**Dependence of the volume per atom of Si4Ge7Sn (P3m1) on biaxial strain in the (0001) plane, with a search for a set value**

The question addressed here is at which biaxial strain in the (0001) plane the volume per atom of Si4Ge7Sn (P3m1) equals 22.23 Å³ to within 0.06 Å³. Calculations with LDA in CP2K are used to answer it. The available runs are restricted to the settings 0, +1, +2 and +3 %.

The first run, at 0 %, gives 21.85 Å³. As the current value is too low and stretching a crystal usually gives it more volume, the search moves to +2 %. The result there is 22.60 Å³.

The last two results, joined by a straight line, reach the target at roughly +1.0 %. At +1 %, the nearest available setting, the result is 22.22 Å³. This lies within the tolerance, and the search is complete after three runs.